At which biaxial strain in the (001) plane does ScPO4 (I4_1/amd) have a mean nearest-neighbour distance of 1.655 Å? A deviation of up to 0.001 Å is accepted. The search uses PBE calculations run in CP2K. The set of accessible settings is limited to -1, 0, +1 and +2 %.

A first run at 0 % gives 1.661 Å. Status: the value is too high. Known relation: stretching a crystal usually moves its atoms apart. Next setting: -1 %. Result: 1.655 Å. The condition is fulfilled. No further runs are needed.